A crystal with a set formation energy among crystals that contain iron

10 crystals that contain iron are candidates. Target formation energy: -1.501 eV/atom, within 0.060 eV/atom. Each is calculated in turn with PBE in GPAW.

Mean atomic mass is known for all candidates and listed here:

<table>
<tr><th>candidate</th><th>mean atomic mass (u)</th></tr>
<tr><td>ScInFeS4 (Imma)</td><td>49.1</td></tr>
<tr><td>Fe5Ni2 (C2/m)</td><td>56.7</td></tr>
<tr><td>MnFeNiPdPt4 (Amm2)</td><td>132.0</td></tr>
<tr><td>Ba4Nb2AlFeO12 (Amm2)</td><td>50.5</td></tr>
<tr><td>Cd2FeAgTe4 (Cm)</td><td>112.4</td></tr>
<tr><td>MgFeS2O8 (C2/m)</td><td>22.7</td></tr>
<tr><td>Fe3NiAg2Pt6 (C2/m)</td><td>134.4</td></tr>
<tr><td>ZnFe6Ge (P2/m)</td><td>59.1</td></tr>
<tr><td>FeMo3N4 (P2/m)</td><td>50.0</td></tr>
<tr><td>FeCoPt (I4mm)</td><td>103.3</td></tr>
</table>

For crystals that contain iron, earlier results link a higher mean atomic mass mostly to a higher formation energy, which guides the next choice. Start with FeCoPt. Its formation energy is -0.070 eV/atom. The result is too high, so ScInFeS4 follows, its mean atomic mass lower at 49.1 u. Result -0.932 eV/atom. This is too high, so a crystal with a lower mean atomic mass is taken next: MgFeS2O8, whose mean atomic mass is 22.7 u. It gives -1.543 eV/atom. This is the crystal sought, found after three runs.